The task is to find, among 11 crystals of space group P-6m2, one whose mean nearest-neighbour distance is 2.7672 Å, within 0.0200 Å. I calculate candidates one by one with PBEsol in VASP 6.6.1.

Here is the known mean atomic mass of every candidate.

```json
[
  {"candidate": "Ag6CS", "mean atomic mass (u)": 86.41},
  {"candidate": "Li2TaNbP2I2", "mean atomic mass (u)": 75.44},
  {"candidate": "Zn3Ga2Ag3", "mean atomic mass (u)": 82.40},
  {"candidate": "Co2NiCu", "mean atomic mass (u)": 60.03},
  {"candidate": "La2Be3Sb4", "mean atomic mass (u)": 87.99},
  {"candidate": "Cs2ScAsSe", "mean atomic mass (u)": 92.93},
  {"candidate": "NiAg9", "mean atomic mass (u)": 102.95},
  {"candidate": "TiCo2Pt2Ge", "mean atomic mass (u)": 104.75},
  {"candidate": "SrPt2PbO6", "mean atomic mass (u)": 78.10},
  {"candidate": "Na2LiSbO4", "mean atomic mass (u)": 29.83},
  {"candidate": "NiCu", "mean atomic mass (u)": 61.12}
]
```

I let earlier results for crystals of space group P-6m2 guide the choice. In those, the mean nearest-neighbour distance is mostly larger where the mean atomic mass is higher.

1. I start with Cs2ScAsSe, which gives 3.0423 Å.
2. Since the result lies above the target, I pick Li2TaNbP2I2, whose mean atomic mass is lower at 75.44 u. It gives 2.5612 Å.
3. From the last two results, a straight line gives about 82.93 u for the mean atomic mass. I take Zn3Ga2Ag3 (82.40 u), the nearest candidate left, and get 2.7829 Å.

This meets the target 2.7672 Å within the tolerance, and the search ends with this crystal.